### Target density for TiVO4 (Cm): search over biaxial strain in the (010) plane

The aim is to find the biaxial strain in the (010) plane at which the density of TiVO4 (Cm) reaches 3.605 g/cm³, within 0.007 g/cm³. This is determined by calculations with MACE-MPA-0 in MACE. Calculations are available only at the following settings: -1.2, 0, +1.2 and +2.4 %.

A first calculation at 0 % gives 3.695 g/cm³.

It is known that stretching a crystal usually lowers its density. As the value was too high, the search moved to +1.2 %, and the result was 3.647 g/cm³.

Linear estimation from the last two runs places the target near +2.2 %. The closest available setting, +2.4 %, gives 3.600 g/cm³.

The deviation from the target is within the tolerance. The search therefore ends.

The runs described above are given in the table below in chronological order.

| strain (%) | density (g/cm³) |
|---|---|
| 0 | 3.695 |
| 1.2 | 3.647 |
| 2.4 | 3.600 |